Which of the crystals that contain germanium meets the formation energy requirement

We calculate the formation energy of 11 crystals that contain germanium one by one with PBEsol in VASP until one lands within 0.06 eV/atom of −1.59 eV/atom. Earlier calculations give the volume per atom of each candidate, as listed below.

```json
[
  {"candidate": "Pt4SiGe", "structure": "P-6m2", "volume per atom (Å³)": 14.936},
  {"candidate": "TiCu4GeS6", "structure": "Cm", "volume per atom (Å³)": 17.978},
  {"candidate": "Cd4SiGeO8", "structure": "P3m1", "volume per atom (Å³)": 13.545},
  {"candidate": "ScZr3Hf4Si4Ge4", "structure": "Cm", "volume per atom (Å³)": 17.510},
  {"candidate": "PtGe", "structure": "NiAs type", "volume per atom (Å³)": 16.933},
  {"candidate": "Si4GeSn", "structure": "P3m1", "volume per atom (Å³)": 22.799},
  {"candidate": "Ge3SnTe4", "structure": "R3m", "volume per atom (Å³)": 27.677},
  {"candidate": "Ge3PbO8", "structure": "Immm", "volume per atom (Å³)": 10.581},
  {"candidate": "Ta2Ge2SnC", "structure": "I-4m2", "volume per atom (Å³)": 21.292},
  {"candidate": "Si2Ge3SnN8", "structure": "Imm2", "volume per atom (Å³)": 9.914},
  {"candidate": "Si4Ge3Sn5", "structure": "P3m1", "volume per atom (Å³)": 26.232}
]
```

The choice draws on earlier results for crystals that contain germanium: where the volume per atom is larger, the formation energy is mostly higher as well.

The first calculation, for Ge3SnTe4, returns a formation energy of −0.12 eV/atom.

Too high. The next choice is Cd4SiGeO8, with a smaller volume per atom of 13.545 Å³, and it returns −1.60 eV/atom.

This crystal fits the target of −1.59 eV/atom, and the search stops here.